Search over biaxial strain in the (0001) plane for a target minimum direct gap of WSe2 (P6_3/mmc)

Target: minimum direct gap of WSe2 (P6_3/mmc) equal to 1.22 eV (tolerance 0.02 eV). Varied: biaxial strain in the (0001) plane. Method: r2SCAN+rVV10, VASP. The data set contains runs at 0, +1.2, +2.4 and +3.6 % and at no other settings.

Starting value: 1.60 eV at 0 %.

Result of the first run, at an extreme setting: too high. Settings on one side are therefore excluded, and +1.2 % is run next. It gives 1.46 eV.

A straight line through the last two runs reaches the target at about +3.3 %. The nearest available setting is +3.6 %, which gives 1.21 eV.

The result matches 1.22 eV within the tolerance. The search ends after three runs.